Setting the maximum zone-centre phonon frequency without LO shift of MgO (rock salt) by adjusting the strain along [110] under uniaxial stress

I want the strain along [110] under uniaxial stress at which MgO (rock salt) has a maximum zone-centre phonon frequency without LO shift of 419 cm⁻¹, to within 2 cm⁻¹. To find it, I run PBEsol calculations in VASP 6.6.1. The settings available to me are 0, +1.2, +2.4 and +3.6 %, and nothing in between.

Starting at 0 %, I get 393 cm⁻¹.

Starting from the extreme setting gave a value that is too low, so I move inward to +2.4 %. The result is 419 cm⁻¹.

Answer: +2.4 %. The value there, 419 cm⁻¹, meets the target after two runs.